Target: a mean nearest-neighbour distance of 2.260 Å, within 0.020 Å. Candidates: 10 crystals of three elements. Method: PET-OMat-S in UPET 0.3.1, one candidate per run.

Each candidate's mean atomic mass is known in advance and listed below.

```
candidate,mean atomic mass (u)
Ag2SeS (R-3m),81.7
Co3IrRu2 (P-3m1),95.2
PrRu2Si2 (I4/mmm),79.8
ScVHg (I4mm),98.8
Ti2AlN (P6_3/mmc),34.2
CoCuPt (Imm2),105.9
CoNi3Si8 (C2/m),38.3
Ga5In3Sb8 (I-4m2),104.2
AlFe6Si (R-3m),48.8
TaVP2 (Imm2),73.5
```

Earlier results for crystals of three elements show that a higher mean atomic mass mostly goes with a larger mean nearest-neighbour distance. This guides the choice.

For Ga5In3Sb8, the first candidate, the mean nearest-neighbour distance comes out as 2.735 Å.

Since the result lies above the target, CoNi3Si8 comes next, with a lower mean atomic mass of 38.3 u. Its value is 2.323 Å.

This is too high, so the next candidate has a lower mean atomic mass: Ti2AlN, at 34.2 u. It gives 2.273 Å.

That matches the target of 2.260 Å, so this is the crystal sought. The search ends after three runs.